We look for the share of Rh replaced by Co that brings the lattice parameter a of Rh (fcc) to 3.7673 Å, within 0.0200 Å, using PBEsol calculations in VASP 6.6.1. Each candidate setting must come from this list: 0, 25, 75 and 100 %.

Starting at 25 %, we get 3.7242 Å. The value falls short, but a single point gives no direction. A second run at 75 % yields 3.5658 Å.

A linear estimate places the target around 11 %. We take the nearest setting, 0 %, and obtain 3.7791 Å. This result lies close enough to the target of 3.7673 Å, and the search ends after three runs.

Here are all the runs, in the order they were made.

| share replaced (%) | a (Å) |
|---|---|
| 25 | 3.7242 |
| 75 | 3.5658 |
| 0 | 3.7791 |